# Search among crystals of three elements for a given longitudinal speed of sound

Among 9 crystals of three elements, one is sought whose longitudinal speed of sound lies within 0.20 km/s of 3.84 km/s. Each candidate is calculated in turn with PET-MAD-S 1.6 in UPET 0.3.1. The table below lists the volume per atom of each candidate, taken from earlier calculations.

\begin{tabular}{lrr}
\hline
candidate & structure & volume per atom (Å³) \\
\hline
ZrMo3N4 & P2/m & 10.563 \\
In3Sb2As & Imm2 & 32.631 \\
Nb3Al2W3 & Pmm2 & 16.294 \\
Al4GaN5 & I-4 & 10.629 \\
SiGe8Sn & Cm & 23.739 \\
ZnBeS2 & P3m1 & 17.006 \\
In8Sb3As5 & Pm & 30.766 \\
CsSbSe2 & P2/c & 39.971 \\
HfSiGe & Fdd2 & 16.849 \\
\hline
\end{tabular}

Within crystals of three elements, the volume per atom and the longitudinal speed of sound have so far tended to move in opposite directions, those with a larger volume per atom mostly having a lower longitudinal speed of sound. This informs the selection.

1. Candidate 1: Nb3Al2W3. Result: 5.26 km/s.
2. Since the value lies above the target, SiGe8Sn is chosen for its larger volume per atom of 23.739 Å³. Its result is 4.64 km/s.
3. Estimate (straight line through the last two results): volume per atom about 33.345 Å³. Nearest remaining: In3Sb2As (32.631 Å³). Result: 3.66 km/s.

The search stops at In3Sb2As, whose result of 3.66 km/s meets the target. Total: three runs.